The product of resistivity and mean free path of Ag (fcc) depends on the biaxial strain in the (001) plane, and the task is to find the setting at which it equals 8.378 ×10⁻¹⁶ Ω m² within 0.004 ×10⁻¹⁶ Ω m². All calculations use PBE+D3(BJ) in VASP. It should be kept in mind that the runs are restricted to the settings -3, -2, -1 and 0 %.

Starting at 0 %, the calculation returns 8.415 ×10⁻¹⁶ Ω m². The search began at one of the two extreme settings, and the value obtained there was too high. This leaves only the settings on a single side as options, and −1 % was run next. It gave 8.402 ×10⁻¹⁶ Ω m². A linear estimate from the last two points puts the target at roughly −2.8 %. The next run is therefore made at −3 %, the nearest available setting, and gives 8.329 ×10⁻¹⁶ Ω m². The last two runs define a straight line that crosses the target at about −1.7 %. Of the available settings, −2 % is closest, and it yields 8.378 ×10⁻¹⁶ Ω m². This is within the tolerance, and the search ends here after four runs.